The density of states near the Fermi level of crystals that contain lanthanum compared with a target value

Among 11 crystals that contain lanthanum, a crystal with a density of states near the Fermi level of 0.43 states/eV per atom, within 0.02 states/eV per atom, is sought. Calculations with r2SCAN in VASP are carried out for one candidate after another. Prior to these calculations, all structures were relaxed with PBE.

For all candidates, the mean atomic mass is known beforehand. The values are listed below.

| candidate | structure | mean atomic mass (u) |
|---|---|---|
| Sr2LaTaAs4 | C2/m | 99.3 |
| CaLaFe2O6 | Fm-3m | 38.7 |
| RbLaRu2O6 | P4/mmm | 52.3 |
| LaNi2SnPb | I4mm | 116.4 |
| LaSn2PbO6 | R32 | 68.0 |
| LaGa2Pd | Cmmm | 96.2 |
| LaNi2As2 | P4/nmm | 81.2 |
| LaAl2Ge2 | P-3m1 | 67.6 |
| LaFeO3 | cubic perovskite | 48.6 |
| LiLaNi | P-62m | 68.2 |
| La2GaAgAu4 | R-3m | 155.4 |

A trend known from earlier results for crystals that contain lanthanum was used: a higher mean atomic mass mostly goes with a higher density of states near the Fermi level.

1. LaNi2SnPb is calculated first. A density of states near the Fermi level of 0.75 states/eV per atom is obtained.
2. With the result too high, RbLaRu2O6 is taken next, as its mean atomic mass of 52.3 u is lower. It gives 0.33 states/eV per atom.
3. The straight line through the two latest results indicates a mean atomic mass of about 67.6 u. Among those left, LaAl2Ge2, at 67.6 u, is nearest. It yields 0.34 states/eV per atom.
4. Since the value is too low, a candidate with a higher mean atomic mass is chosen. LaNi2As2 (81.2 u) gives 0.42 states/eV per atom.

The target of 0.43 states/eV per atom is matched within the tolerance by this crystal, and the search was closed after four runs.